### Finding the pressure that gives Li2TiPbO4 (I-4m2) the lattice parameter a we want

We want the pressure at which the lattice parameter a of Li2TiPbO4 (I-4m2) reaches 4.0961 Å, within 0.0010 Å, and we find it with LDA+U calculations in SIESTA. The runs are limited to 0, 2, 4 and 6 GPa, and nothing in between.

Our first try is at 0 GPa, and it comes out at 4.1075 Å. Right now we are too high. Here the physics helps: pressure usually shortens the lattice parameters. That points us to 2 GPa, which gives 4.0964 Å. That is within the tolerance, so we stop here after two runs.